The task is to find, among 12 crystals that contain titanium, a crystal with a transverse speed of sound of 2.17 km/s. The tolerance is 0.10 km/s. The calculations use LDA in GPAW, one candidate at a time. The mean nearest-neighbour distance of every candidate is known from earlier calculations. It is shown below.

| candidate | structure | mean nearest-neighbour distance (Å) |
|---|---|---|
| TiTaMo2 | Heusler | 2.72 |
| TiNiGe | half-Heusler | 2.40 |
| Ti2MnCr | Heusler | 2.54 |
| BaTiO3 | cubic perovskite | 2.14 |
| TiAlCu2 | Heusler | 2.55 |
| TiC | rock salt | 2.13 |
| Ti3InN4 | Pm-3m | 2.15 |
| TiSiO4 | Cmmm | 1.82 |
| TiAl2B6 | R-3m | 1.92 |
| SrTiO3 | cubic perovskite | 2.09 |
| TiCoBi | half-Heusler | 2.55 |
| TiRhSb | half-Heusler | 2.61 |

We use a rule from earlier results for crystals that contain titanium. In these crystals, the transverse speed of sound mostly falls as the mean nearest-neighbour distance rises. So a larger mean nearest-neighbour distance points to a lower transverse speed of sound.

TiSiO4 is the first candidate. It gives a transverse speed of sound of 5.95 km/s.

The value is too high. We therefore choose a crystal with a larger mean nearest-neighbour distance. That crystal is Ti2MnCr, with 2.54 Å. It gives 2.45 km/s.

A linear estimate from the last two results points to a mean nearest-neighbour distance of about 2.60 Å. The closest remaining candidate is TiRhSb, with 2.61 Å. Its result is 2.73 km/s.

The value for TiRhSb went away from the target. This contradicts the rule of thumb. The mean nearest-neighbour distance is only part of the picture. The search goes on from here. Since the result is too high, the next candidate has a larger mean nearest-neighbour distance. It is TiTaMo2, whose mean nearest-neighbour distance is 2.72 Å. The calculation gives 2.13 km/s.

This value is close enough to 2.17 km/s. The search is complete after four runs.